Screening crystals that contain magnesium for a target formation energy

A formation energy of -2.24 eV/atom, with a tolerance of 0.08 eV/atom, is to be found among 11 crystals that contain magnesium. Each candidate is calculated separately with PBEsol in the unnamed code.

The known values of mean atomic mass for all candidates are given in the following table.

| candidate | structure | mean atomic mass (u) |
|---|---|---|
| MgAlGaO4 | Cm | 26.43 |
| MgZnSe2 | R3m | 61.91 |
| MgAl2O4 | R3m | 20.32 |
| MgZnS2 | R3m | 38.45 |
| MgSO4 | Cmcm | 20.06 |
| Sr2Mg3CdBi2Sb2 | Cm | 102.20 |
| Mg2AlGa3O8 | Cm | 29.48 |
| Mg2ZnCdO4 | P3m1 | 36.30 |
| MgZnO2 | R3m | 30.42 |
| MgCdGe | half-Heusler | 69.78 |
| MgGa2O4 | R3m | 32.54 |

Since earlier results for crystals that contain magnesium show that a higher formation energy is mostly found together with a higher mean atomic mass, the candidates were chosen accordingly.

Starting with MgAl2O4, a value of -2.99 eV/atom is found. As the result is below the target, MgZnS2 was chosen next for its higher mean atomic mass (38.45 u). This gives -1.11 eV/atom. Taking the last two results as a straight line, the target corresponds to a mean atomic mass of roughly 27.55 u. MgAlGaO4 (26.43 u) is the nearest remaining candidate, and -2.61 eV/atom is obtained for it. The linear estimate based on the last two points gives a mean atomic mass of about 29.39 u. Among the candidates not yet calculated, Mg2AlGa3O8 is closest at 29.48 u. It gives -2.40 eV/atom. To bring the result up, MgGa2O4 was tried, having a higher mean atomic mass of 32.54 u. It gives -2.19 eV/atom. MgGa2O4 meets the target with -2.19 eV/atom, after five runs.